**A search of crystals of space group Cm that contain tin by Young's modulus**

The question is which of 13 crystals of space group Cm that contain tin has a Young's modulus of 72 GPa, within 4 GPa. I calculated the Young's modulus for one candidate at a time, with MACE-MPA-0 in MACE. From earlier calculations we have the volume per atom for each candidate:

```json
[
  {"candidate": "Mg2GeSnO6", "volume per atom (Å³)": 12.20},
  {"candidate": "TiSn3Se2S6", "volume per atom (Å³)": 23.87},
  {"candidate": "ZrSnPb2Se6", "volume per atom (Å³)": 34.82},
  {"candidate": "Si4GeSn", "volume per atom (Å³)": 24.74},
  {"candidate": "NiPd2Sn4", "volume per atom (Å³)": 20.31},
  {"candidate": "Si3Sn2C", "volume per atom (Å³)": 19.45},
  {"candidate": "Sn4Te2SeS5", "volume per atom (Å³)": 27.11},
  {"candidate": "Si5Sn2Pb", "volume per atom (Å³)": 26.13},
  {"candidate": "Sc2SiSnO7", "volume per atom (Å³)": 13.29},
  {"candidate": "In3Au2PdSn6", "volume per atom (Å³)": 26.42},
  {"candidate": "Zr2Sn2SeS7", "volume per atom (Å³)": 24.65},
  {"candidate": "GeSnS2", "volume per atom (Å³)": 23.24},
  {"candidate": "Si11GeSn2C2", "volume per atom (Å³)": 19.07}
]
```

Among crystals of space group Cm that contain tin, a larger volume per atom mostly goes with a lower Young's modulus. That is what earlier results show. It guided my choice here.

I started with Si5Sn2Pb, which gives 52 GPa.

The value is too low. Next came GeSnS2, with a smaller volume per atom of 23.24 Å³. That gives 38 GPa.

The rule of thumb doesn't hold for GeSnS2. Its result moved away from the target, so volume per atom is not the whole story. To bring the value up, a crystal with a smaller volume per atom is chosen: Si11GeSn2C2, at 19.07 Å³. It gives 77 GPa.

A straight line through the last two results puts the target at a volume per atom of about 19.60 Å³. Si3Sn2C comes nearest among those left, at 19.45 Å³. It gives 69 GPa.

So this is the crystal that meets 72 GPa.